**Searching crystals that contain yttrium for a target band gap**

Which of 10 crystals that contain yttrium has a band gap of 2.2 eV, within 0.1 eV? I calculate the band gap with HSE06@PBE in GPAW, one candidate at a time. Before these calculations, the structures were relaxed with PBE.

Below, the candidates are listed with their known mean atomic mass.

\begin{tabular}{lrr}
\hline
candidate & structure & mean atomic mass (u) \\
\hline
Y2Si3N4O3 & P-42\_1m & 30.51 \\
Cs2Y2Cd2Te5Se & Amm2 & 115.45 \\
Y3AlGa3InN8 & Pm & 45.61 \\
Y4Zr3HfO14 & R-3m & 46.90 \\
La3YAl4O12 & Im-3m & 40.28 \\
YAlGa4N6 & P3m1 & 39.90 \\
Y2SiGeO7 & Cm & 35.50 \\
BaCaYAsO6 & F-43m & 43.72 \\
Y2SeO2 & P-3m1 & 57.76 \\
YInTe3 & Cc & 117.31 \\
\hline
\end{tabular}

In earlier results for crystals that contain yttrium, the band gap mostly falls as the mean atomic mass rises, so a higher mean atomic mass points to a smaller band gap. I picked candidates on that basis. For YInTe3, the first candidate, I get 1.3 eV. That is too low, so I take a crystal with a lower mean atomic mass next: Cs2Y2Cd2Te5Se, with 115.45 u. It gives 2.3 eV. It matches the target of 2.2 eV, so the search ends with this crystal.